At which biaxial strain in the (0001) plane does the effective hole mass of SiC (R3m) come to 0.543 mₑ, within 0.002 mₑ? We find out with vdW-DF in SIESTA. All structures are first relaxed with PBEsol. Only then do we compute the values. Our data set gives results at 0, +1, +2 and +3 % only.

Run one uses 0 % and yields 0.651 mₑ. The first run used a setting at one end of the range and gave a value that is too high. Only settings on one side remain. The next run therefore uses +1 %, which gives 0.543 mₑ. This meets the target of 0.543 mₑ. The search ends.